This example shows how to search 11 crystals that contain aluminium for a band gap of 2.831 eV, to within 0.090 eV, by calculating the band gap of one candidate at a time with GLLB-SC in GPAW. Before these calculations, the crystal structures were relaxed with a different method, PBE. The mean atomic mass is already known for all the candidates. It is listed below.

\begin{tabular}{lr}
\hline
candidate & mean atomic mass (u) \\
\hline
Al2Cu2SbPCl2 (C2) & 51 \\
InAlSb2 (R3m) & 96 \\
AlGa4As5 (Cm) & 68 \\
AlGaO3 (R3c) & 29 \\
AlIn2Cu3O6 (C2/m) & 45 \\
AlGaIn6N8 (Pm) & 56 \\
Al5GaAs6 (Pmm2) & 55 \\
AlGa6InP8 (Pm) & 50 \\
Al2InN3 (Cm) & 35 \\
Al2Ga2SbAs3 (Cm) & 67 \\
AlGaCu2O4 (P-3m1) & 36 \\
\hline
\end{tabular}

A helpful pattern from earlier results on crystals that contain aluminium is that a higher mean atomic mass usually comes with a smaller band gap. We follow it when choosing. The first candidate is InAlSb2. Its band gap comes out as 0.729 eV. We are below the target, so we go to AlGa4As5, whose mean atomic mass is lower at 68 u. This gives 0.967 eV. The result is below the target, so the next candidate should have a lower mean atomic mass. We choose AlIn2Cu3O6, with 45 u, and get 1.897 eV. That falls short of the target, so we choose a candidate with a lower mean atomic mass, namely Al2InN3 at 35 u. The calculation gives 2.884 eV. This is close enough, so this crystal is our answer after four runs.